Task: find, among 9 crystals that contain potassium, a crystal whose band gap is 4.256 eV (tolerance 0.100 eV). Method: HSE06, program: VASP 6.6.1, one candidate per run. The crystal structures had been relaxed with PBEsol beforehand. The candidates, with their known mean atomic mass:

```
candidate,structure,mean atomic mass (u)
K2PdCl4,P4/mmm,46.6
KTi2AlO6,Amm2,25.8
K2TaSbO6,Fm-3m,47.7
K2InAgBr6,Fm-3m,78.0
K6SeS2,I4/mmm,42.0
KLiTe,P4/nmm,57.9
KLaBrN,R3m,68.0
K4Mg4SbAs3,I4mm,50.0
K2Si4O9,P-1,22.3
```

For crystals that contain potassium, earlier results indicate that the band gap is mostly smaller where the mean atomic mass is higher. The choice of candidates follows this trend. The search begins with KLaBrN, which gives 3.172 eV. Too low, so a lower mean atomic mass is chosen: KLiTe, at 57.9 u. Result: 3.383 eV. The value is below the target. The next candidate, K2TaSbO6, has a lower mean atomic mass of 47.7 u and yields 4.269 eV. The result is within the tolerance, so this is the crystal that was looked for.